For HfTiSi2 (P2_1/m), the strain along [100] under uniaxial stress is changed until the density is 7.316 g/cm³, within 0.005 g/cm³. All runs are done with PBE in VASP 6.6.1. Only the values -2.4, -1.6, -0.8 and 0 % can be sampled in the calculations.

A first run at 0 % yields 7.282 g/cm³. The value so far is too low. We know that stretching a crystal usually lowers its density. The next run therefore used −1.6 %. It gave 7.345 g/cm³. A linear estimate from the last two runs puts the target near −0.86 %. The closest setting is −0.8 %. It gives 7.313 g/cm³. The result is within the tolerance, so the search stops. In total we made three runs.